Which of the crystals that contain cobalt has the wanted mean nearest-neighbour distance

Among 15 crystals that contain cobalt, which one reaches a mean nearest-neighbour distance of 2.5546 Å, to within 0.0100 Å? Candidates are calculated one by one with MACE-MPA-0 in MACE.

Here is the mean atomic mass of each candidate, known beforehand.

```
candidate           mean atomic mass (u)
InCoCu (P6_3/mmc)                   79.1
Al2CoCu (Heusler)                   44.1
Mn2Co2SiGe (P-6m2)                  54.7
CoCu2 (CdI2 type)                   62.0
Co2NiIrGe4 (Pm)                     82.4
Co3RhSi4 (R3)                       49.0
Mn2CoAgSb2 (R3m)                    86.7
CoF2 (rutile)                       32.3
Fe7Co (C2/m)                        56.2
Fe3Co4Pt (Cmmm)                     74.8
La2MnCoSn2 (P-4m2)                 104.9
Co2CuS4 (spinel)                    44.2
CoCu (WC type)                      61.2
Co3Pt2 (P-3m1)                     113.4
CoRu3 (P-6m2)                       90.5
```

The choice is guided by earlier results for crystals that contain cobalt. In these, crystals with a higher mean atomic mass mostly also have a larger mean nearest-neighbour distance.

First candidate: Co2CuS4, with a mean nearest-neighbour distance of 2.2601 Å. Below target. The next choice is Co2NiIrGe4, with a higher mean atomic mass of 82.4 u, giving 2.3853 Å. That is too low, so the next candidate should have a higher mean atomic mass: La2MnCoSn2, with 104.9 u. It gives 2.8785 Å. A linear estimate from the last two results gives a mean atomic mass of about 90.1 u. The closest remaining candidate is CoRu3 (90.5 u). Its result is 2.5923 Å. The last two results, on a straight line, call for a mean atomic mass near 88.6 u. Mn2CoAgSb2 comes closest with 86.7 u and gives 2.5520 Å. So this is the crystal that fits the target of 2.5546 Å. The search ends after five runs.